# Locating a wanted lattice parameter a among crystals with the half-Heusler structure

We look for the crystal among 12 crystals with the half-Heusler structure whose lattice parameter a is 5.3234 Å, within 0.0400 Å, and calculate the lattice parameter a of one candidate at a time with PBEsol in CP2K 2026.2.

The known mean atomic mass of the candidates is collected in the following table.

| candidate | mean atomic mass (u) |
|---|---|
| HfNiSn | 118.63 |
| InCuSn | 99.03 |
| TiNiSn | 75.09 |
| NiPdSi | 64.40 |
| NbFeSb | 90.17 |
| CoNiSi | 48.57 |
| TiPtGe | 105.19 |
| NiRuSi | 62.62 |
| LuPdSb | 134.38 |
| HfRuSi | 102.55 |
| MgNiSb | 68.25 |
| ZrNiSn | 89.54 |

For crystals with the half-Heusler structure, earlier results link a higher mean atomic mass to a larger lattice parameter a in most cases, and the search relies on this link.

For the first candidate, TiNiSn, the calculation gives 5.9249 Å. Too high, so we pick a crystal with a lower mean atomic mass. The choice is CoNiSi, at 48.57 u, which gives 5.3162 Å. This matches the target of 5.3234 Å, and the search stops after two runs.